This section determines the pressure at which ScS (rock salt) has a density of 3.93 g/cm³, within 0.01 g/cm³, using PET-OMAD-S in UPET. At present, runs can be set up at 0, 2.5, 5 and 7.5 GPa only.

With the first setting, 0 GPa, the value is 3.76 g/cm³. So far the value is too low. Since pressure raises the density, the next setting lies on the side that corrects this, and 5 GPa gives 3.93 g/cm³. With this, the search is complete after two runs.